### On the pressure at which GaTlTeSe (P4mm) attains a set mean nearest-neighbour distance

Sought: the pressure at which the mean nearest-neighbour distance of GaTlTeSe (P4mm) reaches 2.988 Å, within 0.007 Å. This is answered by calculations with PET-OMAD-S in UPET 0.3.1. Calculations are possible at 0, 2, 4, 6 and 8 GPa and at no other setting.

At 0 GPa, the first result is 3.050 Å.

The value so far is too high. Since pressure usually brings the atoms closer together, 4 GPa was run next. It gave 2.965 Å.

The last two runs, joined by a straight line, point to about 2.9 GPa. At 2 GPa, the nearest available, 3.001 Å is obtained.

No setting meets the target. The results for the neighbouring settings 2 GPa and 4 GPa bracket 2.988 Å, yet both fall outside the tolerance. 2 GPa comes closest, at 3.001 Å. A straight line between the two results reaches the target near 2.7 GPa.